Searching crystals of space group Cmcm for a chosen band gap

We look for a band gap of 2.050 eV, within 0.080 eV, among 9 crystals of space group Cmcm. Each candidate is calculated separately. The method is optB88-vdW, the program CP2K 2026.2. Before these calculations, all structures had been relaxed with r2SCAN. Each candidate's mean atomic mass is known in advance. It is listed below.

| candidate | mean atomic mass (u) |
|---|---|
| KI | 83 |
| MoB | 53 |
| TlI | 166 |
| MoC | 54 |
| GaMo | 83 |
| InI | 121 |
| AgI | 117 |
| MoP | 63 |
| NaSbO3 | 39 |

The mean atomic mass helps us here. In earlier results for crystals of space group Cmcm, crystals with a higher mean atomic mass mostly also had a larger band gap.

1. We begin with MoB and obtain 0.000 eV.
2. The value is below the target. Next comes InI, whose mean atomic mass is higher at 121 u. The result is 1.358 eV.
3. A linear estimate through the two most recent results gives a mean atomic mass of about 156 u. Of the candidates still available, TlI lies nearest at 166 u, and its result is 2.106 eV.

The result is close enough to 2.050 eV, and the search stops here.